Goal: find among 12 crystals that contain aluminium a crystal whose effective hole mass is 1.64 mₑ, within 0.06 mₑ. Each candidate was calculated separately with PBE in VASP.

Each candidate's band gap had been calculated earlier. These values are given below.

| candidate | band gap (eV) |
|---|---|
| YAlO3 (P3m1) | 2.60 |
| Al5AuS8 (F-43m) | 1.05 |
| ScAl2In2N5 (R3m) | 1.05 |
| Al2In4As3P3 (P3m1) | 0.41 |
| Sc4AlIn2N7 (R3m) | 0.99 |
| AlBBi2O6 (P4/mmm) | 0.73 |
| AlGa7SbP7 (Cm) | 0.31 |
| ZnAl2O4 (Pnma) | 3.17 |
| Ba4Nb2AlFeO12 (Amm2) | 0.34 |
| YAl2In2N5 (Cm) | 1.16 |
| ScAl2InN4 (R-3m) | 1.49 |
| Al2Ga3InAs6 (C2) | 0.50 |

Earlier results for crystals that contain aluminium showed that those with a larger band gap mostly have a larger effective hole mass. This guided the choice of candidates.

For Al5AuS8, the first candidate, the result was 0.94 mₑ. Since the result was too low, we chose YAlO3, with a larger band gap (2.60 eV). Its result was 1.38 mₑ. The result fell short of the target, so we went to ZnAl2O4, whose band gap of 3.17 eV is larger. It gave 1.64 mₑ. It was within the tolerance, so this crystal was the one sought and the search stopped.